The aim is to find the biaxial strain in the (0001) plane at which B2PN (R3m) has a volume per atom of 9.04 Å³, to within 0.02 Å³. Calculations were performed with PBE using VASP. Calculations are available only at the following settings: 0, +1, +2 and +3 %.

A first calculation at +3 % gives 9.35 Å³.

As stretching a crystal usually gives it more volume, and the value obtained so far was too high, the search continued with +1 %. The result was 9.03 Å³.

This is within the tolerance, and the search ends here.

By interpolation between runs, the setting for exactly 9.04 Å³ is about +1.06 %.